At which thickness of a film with (110) faces does the mean nearest-neighbour distance of ThCl4 (I4_1/amd) reach 2.6690 Å, within 0.0008 Å? I answer this with PBEsol calculations in the unnamed plane-wave code. For this exercise, runs are possible at 9, 11.9, 14.9 and 17.9 Å only.

I start at 17.9 Å and get 2.6857 Å. Too high on the first run, at a setting that cannot be pushed further: so the remaining candidates all lie on one side. The next run uses 11.9 Å and gives 2.6738 Å. I moved in the right direction but fell short, so the next run is at 9 Å, further on. It gives 2.6696 Å. This is within the tolerance of the target, so I stop here after three runs.